The question is at which strain along [001] under uniaxial stress the band gap of Ga3AlAs4 (Cm) reaches 0.44 eV, within 0.01 eV. We answer it with PBEsol calculations in GPAW. The available runs are at 0, +1.5, +3 and +4.5 % only.

At 0 % the result is 0.70 eV. The first run used an end of the available range and gave a value above the target. Only settings on one side remain, so +3 % is run next. It gives 0.53 eV. The linear estimate from the last two runs is about +4.6 %. The nearest setting we can use is +4.5 %: 0.44 eV. That is inside the tolerance. No further runs are needed.